Looking among 11 crystals that contain niobium for an elastic constant C33 of 706.02 GPa within 20.00 GPa. Elastic constant C33 is calculated for one candidate at a time, with PBEsol in VASP. Volume per atom for each candidate, from earlier calculations:

| candidate | structure | volume per atom (Å³) |
|---|---|---|
| HfNbN2 | P4/mmm | 10.908 |
| NbVC | P3m1 | 12.248 |
| TaNbP2 | P4/mmm | 15.796 |
| NbCo2Pt | P4/mmm | 12.847 |
| TiNbC2 | P-3m1 | 11.074 |
| Nb2VCN2 | P-6m2 | 10.123 |
| Nb2Mo3 | I4/mmm | 16.104 |
| TaNbNi2 | P4/mmm | 13.812 |
| ZrNb2MoN4 | P-3m1 | 10.754 |
| NbMo3 | P4/mmm | 15.800 |
| TaNb2N3 | R32 | 10.649 |

Earlier results for crystals that contain niobium show that those with a larger volume per atom mostly have a lower elastic constant C33. This guides the choice. Nb2Mo3 first: 418.02 GPa. The result is too low, so NbVC follows, its volume per atom smaller at 12.248 Å³. Result 420.41 GPa. That is too low, so the next candidate has a smaller volume per atom: Nb2VCN2, with 10.123 Å³. It gives 834.21 GPa. Linear estimate from the last two results: volume per atom about 10.781 Å³. Closest remaining is ZrNb2MoN4, at 10.754 Å³, giving 712.95 GPa. This crystal lies within tolerance of the target, and the search is complete.